Al7CoCu4 (Cmm2): density controlled by pressure

This entry determines the pressure at which the density of Al7CoCu4 (Cmm2) reaches 5.27 g/cm³, within 0.03 g/cm³, using LDA calculations in CP2K 2026.2. The data cover the settings 0, 4, 8 and 16 GPa and no others.

A first calculation at 0 GPa returns 5.18 g/cm³. So far the result is too low, and pressure raises the density. The search therefore moves to 8 GPa, which gives 5.49 g/cm³. A straight line through the last two runs reaches the target at about 2.3 GPa. The nearest available setting is 4 GPa, which gives 5.34 g/cm³. No setting meets the target. Neighbouring settings 0 GPa and 4 GPa give results on either side of 5.27 g/cm³, both outside the tolerance. Of the two, 4 GPa comes closest with 5.34 g/cm³, and a linear interpolation places the target at about 2.2 GPa.